This section finds the share of Sn replaced by Se giving SnS2 (P6_3mc) a lattice parameter a of 3.6487 Å, within 0.0010 Å, using HSE06+D3 calculations in VASP. No runs are provided outside the set 0, 5.56, 12.5 and 25 %.

Starting value: 3.6416 Å at 5.56 %. This is too low. A single run does not show which direction raises the value, so a second run is made at 25 %. It gives 3.6200 Å. Reversing direction, the run at 0 % gives 3.6484 Å. The result matches 3.6487 Å within the tolerance. The search ends after three runs.